The aim of this search is to find the biaxial strain in the (100) plane at which the minimum direct gap of NaHO (Cmcm) reaches 3.451 eV, within 0.004 eV. Each run is an r2SCAN+D3(BJ) calculation in VASP 6.6.1. The calculations start from structures that were relaxed earlier with PBE. Only the settings -3.6, -2.4, -1.2 and 0 % can be computed.

A first run is made at -2.4 %. It gives 3.477 eV.

The value is too high. Since one run alone does not tell which direction lowers it, a second run follows at 0 %, giving 3.417 eV.

A linear estimate from the last two results places the target near -1.4 %. The next run is therefore at -1.2 %, the closest setting available, and it gives 3.449 eV.

That is close enough to the target of 3.451 eV, and the search stops after three runs.